We looked for a crystal with a volume per atom of 12.18 Å³, give or take 0.10 Å³, among 8 crystals of space group I4_1/a. Candidates were calculated one by one with LDA in ABINIT.

Here is the mean atomic mass of every candidate, known beforehand:

```
candidate  mean atomic mass (u)
BiPO4                      50.7
SrMoO4                     41.3
MoPbO4                     61.2
CaMoO4                     33.3
WPbO4                      75.8
BiAsO4                     58.0
BaMoO4                     49.5
BaWO4                      64.2
```

Earlier results for crystals of space group I4_1/a show that those with a higher mean atomic mass mostly have a larger volume per atom. This helps decide which candidate to try next.

Starting with WPbO4, we get 14.15 Å³. Since that is too high, we pick MoPbO4, whose mean atomic mass is lower at 61.2 u. Its result is 14.08 Å³. That is too high, so next comes a crystal with a lower mean atomic mass: BaMoO4, at 49.5 u. It gives 15.75 Å³. With BaMoO4, the result moved away from the target instead of toward it. The mean atomic mass isn't all that counts, so we go on with the search. Since that is too high, we pick CaMoO4, whose mean atomic mass is lower at 33.3 u. Its result is 12.13 Å³. That fits, so the search stops with this crystal.